At which pressure does the band gap of TeSO6 (R-3) come to 1.52 eV, within 0.01 eV? We answer this with TPSS calculations in VASP. Calculations are available only at 0, 1.5, 3 and 4.5 GPa.

We begin at 0 GPa, which gives 1.38 eV. Starting from an extreme setting, the first run fell short of the target. With one side of the range excluded, 3 GPa was chosen next and gave 1.48 eV. The linear estimate from the last two runs places the target near 4.2 GPa. We run at 4.5 GPa, the closest available setting, and obtain 1.52 eV. This value falls within the tolerance, and no further runs are needed.

For reference, the table gives all runs in the sequence in which they were performed.

| pressure (GPa) | band gap (eV) |
|---|---|
| 0 | 1.38 |
| 3 | 1.48 |
| 4.5 | 1.52 |